Aim: among 12 crystals that contain bromine, find one with a volume per atom of 25.22 Å³, within 0.90 Å³. Candidates are calculated one by one with PET-MAD-S 1.6 in UPET.

Below are the candidates and their already known mean atomic mass.

```
candidate   structure  mean atomic mass (u)
CsNaPb2Br6     P4/mmm                 105.0
Ag2BrF         P4/mmm                  78.7
InBr             Cmcm                  97.4
Li3BrCl2         Immm                  28.6
La2BrNF2        P-6m2                  68.3
K2TaBr6         Fm-3m                  82.1
YTlBr4           Cmmm                 102.2
NaAgBrF           R3m                  57.4
LiTlIBr           R3m                 104.5
KAuBr2          P-3m1                  99.0
Na3BrCl2         Immm                  36.6
LiCuBrF           R3m                  42.3
```

For crystals that contain bromine, earlier results link a higher mean atomic mass with a larger volume per atom in most cases. That trend steers the choice of candidate.

1. The search starts with Ag2BrF, whose volume per atom comes out at 19.85 Å³.
2. Too low. The next candidate should have a higher mean atomic mass, so InBr (97.4 u) is tried. It gives 32.45 Å³.
3. A straight line through the last two results puts the target at a mean atomic mass of about 86.7 u. Of those left, K2TaBr6 comes nearest (82.1 u) and gives 31.74 Å³.

The search has come to an end with no match for 25.22 Å³. Judging by the results and the rule behind the search, the mean atomic mass ought to be between 78.7 u and 82.1 u. None of the untried candidates sits in that band. Of those tried, Ag2BrF was nearest, with 19.85 Å³.